I searched 11 crystals of three elements for a band gap of 3.979 eV, allowing 0.200 eV. The calculations were made with WC in SIESTA, one candidate after another.

For all candidates the mean atomic mass was already available, as follows:

```
candidate          mean atomic mass (u)
HfTi3O8 (C222)                       38
BaSrF4 (P4/mmm)                      50
ZrGeO4 (Cmmm)                        38
Ga2PN (P3m1)                         46
Hg3Te2Se (C222_1)                   156
ZnSiS3 (R3c)                         38
GeC2O6 (C222)                        21
Cd4TeSe3 (Pmm2)                     102
GaIn3O6 (R3)                         51
ZnSnF6 (R-3)                         37
AlAgO2 (Pna2_1)                      42
```

In earlier results for crystals of three elements, the mean atomic masses and band gaps mostly move in opposite directions, a higher mean atomic mass going with a smaller band gap. I used this when choosing among the candidates.

1. The search began with HfTi3O8, which gave 2.223 eV.
2. To bring the value up, the next crystal needed a lower mean atomic mass. I took GeC2O6, with 21 u, and the result was 3.890 eV.

This is the crystal sought. The search took two runs in total.